## Share of Ge replaced by Sn needed for a given lattice parameter c of SiGe (Pm)

The question is at which share of Ge replaced by Sn the lattice parameter c of SiGe (Pm) reaches 7.288 Å, within 0.030 Å. Calculations with PET-OMAD-S in UPET answer it. Runs are available only at 0, 25, 50, 75 and 100 %.

Run one is at 25 % and gives 6.929 Å. This is too low. One run does not show which way to go, so a second run is made at 75 %. It gives 7.209 Å. The last two runs, joined by a straight line, point to about 89 %. The next run is at 100 %, the nearest setting. It gives 7.381 Å. The result for 75 % lies on one side of 7.288 Å, and the result for 100 % lies on the other. No setting lies between 75 % and 100 %. Neither result is close enough. The nearer result belongs to 75 % and is 7.209 Å. A linear estimate for the target setting is about 86 %.